The task: find the biaxial strain in the (001) plane at which ZrHfO4 (P-4m2) has a volume per atom of 11.361 Å³, give or take 0.030 Å³. Each trial is a PBEsol calculation run in VASP. Keep in mind that results can be obtained for -1.2, 0, +1.2 and +2.4 % only, so those are the settings we can check.

As a starting point we take 0 %, which gives 10.943 Å³. The current value is too low, and stretching a crystal usually gives it more volume. Both together point to +1.2 % as the next setting. Running it gives 11.154 Å³. Using a linear estimate through the last two points gives about +2.4 %. The nearest setting is +2.4 %, and there the value is 11.372 Å³. We are within the tolerance now, and the search stops.